Among 14 crystals of four elements, we look for a maximum zone-centre phonon frequency without LO shift of 527.8 cm⁻¹, allowing a tolerance of 20.0 cm⁻¹. The maximum zone-centre phonon frequency without LO shift is computed with PBE in CP2K 2026.2, one candidate at a time. The volume per atom of each candidate is known from earlier calculations and is listed in the following table.

| candidate | structure | volume per atom (Å³) |
|---|---|---|
| CuAgGeS3 | Cm | 21.05 |
| Ni3PtSiGe3 | Pm | 14.30 |
| NbAlCoRu | P4mm | 14.14 |
| ZrHfCN | P4/mmm | 12.38 |
| Ge3SnSe2S2 | Imm2 | 23.86 |
| TiZn2GeO6 | R3 | 10.32 |
| AlInBiAs | Pmm2 | 31.46 |
| AlInSbN | Pmm2 | 21.41 |
| AlIn2Sb2As | P3m1 | 32.23 |
| CdHgTeSe | P3m1 | 33.65 |
| MnAlCoSi | F-43m | 11.10 |
| LaNi2PbS6 | Fm-3m | 19.21 |
| LiCuIBr | R3m | 27.41 |
| ScPb2SbO6 | Fm-3m | 14.01 |

For crystals of four elements, earlier results indicate that the maximum zone-centre phonon frequency without LO shift is mostly lower when the volume per atom is larger. The search makes use of this.

A first calculation for TiZn2GeO6 yields 712.0 cm⁻¹. Because this is too high, the search moves to LaNi2PbS6, a crystal with a larger volume per atom of 19.21 Å³. Its result is 368.9 cm⁻¹. From the last two results, a linear estimate suggests a volume per atom of about 15.09 Å³. We therefore calculate Ni3PtSiGe3, whose volume per atom of 14.30 Å³ is the closest left, and obtain 383.4 cm⁻¹. This is too low, so a crystal with a smaller volume per atom comes next: ZrHfCN, whose volume per atom is 12.38 Å³. It gives 538.2 cm⁻¹. No further crystals need to be examined, since this one meets the target within the tolerance.